Using PBEsol in GPAW, we search for the strain along [100] under uniaxial stress that gives Sr2NbAlO6 (P4/mmm) a volume per atom of 12.04 Å³, within 0.01 Å³. Calculations were possible only at -0.75, 0, +0.75 and +1.5 %.

The first run, at 0 %, gives 11.95 Å³.

The value so far is too low. Since stretching a crystal usually gives it more volume, the next setting should lie on the side that corrects this, so we try +0.75 %, which gives 12.00 Å³.

A straight line through the last two runs reaches the target at about +1.35 %. The nearest available setting is +1.5 %, which gives 12.04 Å³.

Since the result now agrees with the target within the tolerance, no further runs are needed.